This section describes a search among 13 films that contain yttrium for a band gap of 0.9 eV (tolerance 0.1 eV). Candidates were calculated sequentially with PBE in VASP. The mean nearest-neighbour distance of each candidate, as known from earlier calculations, is listed in the table below.

| candidate | crystal structure | film | mean nearest-neighbour distance (Å) |
|---|---|---|---|
| Y3Al2(100) | P4_2/mnm | 16.5 Å | 2.9896 |
| YAlNi(10-10) | P-62m | 6.0 Å | 2.6086 |
| YScO3(11-20) | P3m1 | 3.5 Å | 2.0230 |
| CaYSi4(11-20) | – | 8 Å, Y at the surface | 2.6077 |
| YS(001) | rock salt | 16.6 Å | 2.6990 |
| Y2Si2O7(110) | C2/m | 5.4 Å | 1.7456 |
| Y2ScInN4(010) | Cm | 6.8 Å | 2.1522 |
| NaYZnN2(100) | I4mm | 7.1 Å | 2.0123 |
| YTaO4(010) | P2/c | 11.1 Å | 1.9714 |
| YGa2(11-20) | P6/mmm | 6.3 Å | 2.7350 |
| Y2Si3N4O3(100) | P-42_1m | 3.8 Å | 1.7843 |
| Y2O3(11-20) | P-3m1 | 7.3 Å | 2.1685 |
| YN(110) | rock salt | 6.9 Å | 2.2340 |

For films that contain yttrium, earlier calculations indicate that the band gap is mostly smaller where the mean nearest-neighbour distance is larger. This relation informed the order in which candidates were examined.

For YS(001), taken first, the result is 0.0 eV.

The result is under the target, so we moved to CaYSi4(11-20), a crystal with a smaller mean nearest-neighbour distance (2.6077 Å). Its value is 0.0 eV.

As the result falls short of the target, we turned to YN(110), whose mean nearest-neighbour distance is smaller (2.2340 Å). The calculated value is 0.9 eV.

This crystal meets the requirement, and no further candidates were examined.